# Which of the crystals that contain titanium has the wanted mean nearest-neighbour distance

Among 12 crystals that contain titanium, which has a mean nearest-neighbour distance of 2.497 Å? We accept a deviation of 0.007 Å. The mean nearest-neighbour distance comes from PBE+D3(BJ) calculations in GPAW, one candidate at a time.

The candidates and their known mean atomic mass are as follows.

\begin{tabular}{lrr}
\hline
candidate & structure & mean atomic mass (u) \\
\hline
TiW3Se5S3 & P3m1 & 90.9 \\
Ti5Se8S2 & P-3m1 & 62.3 \\
TiNbMo2S8 & P3m1 & 49.1 \\
TiMoSe4 & P-3m1 & 76.6 \\
ZrTiP2Cl2 & Pmm2 & 45.3 \\
TiS2 & P-3m1 & 37.3 \\
TiPbI3Cl3 & P3 & 92.8 \\
Ti2Se3S & P3m1 & 60.8 \\
TiMoTeSe3 & P3m1 & 84.7 \\
Ti2Pt3Se9S & P3m1 & 94.9 \\
HfTiCl8 & P2 & 51.0 \\
HfTiBr8 & P2 & 86.6 \\
\hline
\end{tabular}

A guide for crystals that contain titanium: when the mean atomic mass is higher, the mean nearest-neighbour distance is mostly larger. Earlier results show this.

1. We start with TiS2, which gives 2.410 Å.
2. Since the value is too low, the next candidate has a higher mean atomic mass. That is Ti5Se8S2, with 62.3 u. Its result is 2.505 Å.
3. A linear estimate from the last two points gives a mean atomic mass of about 60.2 u. Of those left, Ti2Se3S comes nearest, with 60.8 u. It gives 2.496 Å.

The target was 2.497 Å, and this crystal meets it. We stop after three runs.